### A set longitudinal speed of sound sought among crystals that contain germanium

Goal: among 10 crystals that contain germanium, a crystal with a longitudinal speed of sound of 6.320 km/s (within 0.100 km/s). Each candidate was run singly with PBEsol in VASP.

Earlier calculations had given the mean nearest-neighbour distance for every candidate. These values are listed below.

| candidate | structure | mean nearest-neighbour distance (Å) |
|---|---|---|
| Si3Ge | Fmm2 | 2.3611 |
| CaGe | Cmcm | 2.8232 |
| Ge3PbO8 | Immm | 1.9163 |
| Ba6GeSnO2 | Fm-3m | 2.8956 |
| Hf2SiGeO8 | Cmmm | 1.8713 |
| SiGe | R-3m | 2.3724 |
| GeSn | P3m1 | 2.6094 |
| CsGeF3 | R3c | 2.1150 |
| Zn3Si2GeN6 | C2/m | 1.9897 |
| Co3PdSi3Ge | R3 | 2.3428 |

For crystals that contain germanium, earlier results showed mean nearest-neighbour distance and longitudinal speed of sound moving in opposite directions: where the mean nearest-neighbour distance was larger, the longitudinal speed of sound was mostly lower. The candidates were chosen accordingly.

1. Run 1 was on Ge3PbO8. The longitudinal speed of sound came to 6.447 km/s.
2. Too high, so a crystal with a larger mean nearest-neighbour distance was taken next: Zn3Si2GeN6 (mean nearest-neighbour distance 1.9897 Å). It gave 7.847 km/s.
3. Against the rule of thumb, the value for Zn3Si2GeN6 moved further from the target. So the mean nearest-neighbour distance was not the only factor, and the search continued. Since the value was too high, the next candidate needed a larger mean nearest-neighbour distance. Co3PdSi3Ge, at 2.3428 Å, was run and gave 6.375 km/s.

Its result lay within the tolerance, so this was the crystal looked for. The search ended after three runs.